Among 12 crystals of space group R3 I want to find one with a minimum direct gap of 4.542 eV, within 0.100 eV. The minimum direct gap is computed with WC in SIESTA for one candidate after another.

Earlier calculations give me the volume per atom for each candidate, as follows.

```
candidate,volume per atom (Å³)
MgZn4CdO6,12.41
ZnCdSn2O6,12.28
ZnCdGe2O6,10.75
YAl3O6,9.68
RbLiNb2O6,16.17
NaLiTa2O6,11.98
Al3GaS6,17.66
LiNb2HO6,9.67
NaLiBi2O6,13.72
La5YO9,15.64
Al3GaSe6,20.87
Al3GaO6,8.95
```

Earlier results tell me that, for crystals of space group R3, the minimum direct gap mostly goes down when the volume per atom goes up. This guides which candidate I try next.

My first choice is MgZn4CdO6, with a result of 0.960 eV. That is too low, so I turn to a crystal with a smaller volume per atom: Al3GaO6, at 8.95 Å³. It gives 4.609 eV. This is near enough to 4.542 eV, and I take this crystal as the one sought.